At which share of N replaced by C does the density of Nb4N5 (I4/m) come to 7.189 g/cm³, to within 0.030 g/cm³? Calculations with PET-OMAD-S in UPET 0.3.1 are used to answer this. Calculations are available only at the following settings: 0, 20, 60, 80 and 100 %.

At 80 %, the initial calculation yields 6.867 g/cm³. As the result falls short of the target and the direction of change is not yet known, a further run follows at 100 %, giving 6.766 g/cm³.

From the last two runs, a linear estimate puts the target at about 16 %. Of the settings available, 20 % lies closest, and there the result is 7.198 g/cm³. This is close enough to the target of 7.189 g/cm³ to satisfy the tolerance. The search therefore ends, having required three runs.